We want to find the biaxial strain in the (001) plane at which HfO2 (Pnma) has a strain normal to the plane of -0.982 %, give or take 0.200 %. To get there we run r2SCAN calculations in the unnamed plane-wave code. The list of possible settings is short: -2.4, -1.2, +1.2 and +2.4 %. Nothing outside that list can be run.

A first run at -1.2 % gives 0.998 %. Here the physics tells us where to go: a crystal that is stretched in a plane usually gets thinner across it. Our value is too high, so we step to +2.4 % and get -1.987 %. The linear estimate from the last two runs is about +1.2 %. We take +1.2 %, the nearest setting we have, which gives -0.988 %. This is close enough to -0.982 %, and we can stop after three runs.